This search finds the biaxial strain in the (0001) plane that gives MgH2O2 (P-3m1) a Young's modulus of 100.5 GPa, within 0.5 GPa. Each run is a PBE+D3(BJ) calculation in Quantum ESPRESSO. The accessible settings are limited to 0, +1, +2 and +3 %.

The first run, at 0 %, gives 103.8 GPa. The opening run, at an extreme setting, gave too high a value. That leaves settings on a single side. Next is +2 %, with a result of 97.3 GPa. A straight line through the last two runs reaches the target at about +1.0 %. The nearest available setting, +1 %, gives 100.7 GPa. The value falls within the tolerance, and no further runs are needed.

Each run mentioned above appears in the table below, earliest first.

| strain (%) | Young's modulus (GPa) |
|---|---|
| 0 | 103.8 |
| 2 | 97.3 |
| 1 | 100.7 |